### Dependence of the minimum direct gap of AlGa5N6 (Cm) on pressure

For AlGa5N6 (Cm), we seek the pressure giving a minimum direct gap of 2.84 eV, with a tolerance of 0.02 eV, from rSCAN calculations carried out in GPAW. Structural relaxation had been carried out with PBE before the present calculations. Calculations are available only at 0, 2.5, 5 and 7.5 GPa.

We begin at 0 GPa, which gives 2.63 eV.

Starting from an extreme setting, the first run fell short of the target. With one side of the range excluded, 5 GPa was chosen next and gave 2.84 eV. This value falls within the tolerance, and no further runs are needed.